**A target band gap among crystals of three elements**

Which of 13 crystals of three elements has a band gap of 1.89 eV, within 0.20 eV? Candidates are calculated one at a time, using G0W0@PBEsol in VASP. The structures were relaxed beforehand with PBE+D3(BJ). For every candidate, the mean atomic mass is already known:

```
candidate        mean atomic mass (u)
Mo2Te3Se (P3m1)                 108.9
Ga4TeSe3 (P3m1)                  80.4
LiNO3 (R3m)                      13.8
Sc2TeSe2 (R3m)                   75.1
W2SeS3 (P3m1)                    90.5
Ga2SeS (P-3m1)                   62.6
Ga2TeSe (R3m)                    86.5
NaHO (P2_1/m)                    13.3
W2Te3Se (P3m1)                  138.2
W2TeS3 (P3m1)                    98.6
SiPBr (Ima2)                     46.3
MgZrO3 (P4mm)                    32.7
WMoSe4 (P-6m2)                   99.3
```

Earlier results cover crystals of three elements. In these, the band gap is mostly smaller where the mean atomic mass is higher. The search uses this as a guide. The opening candidate, Ga4TeSe3, yields 1.14 eV. Too low. Ga2SeS, with a lower mean atomic mass of 62.6 u, comes next. It yields 2.06 eV. This is the crystal sought. The search ends after two runs.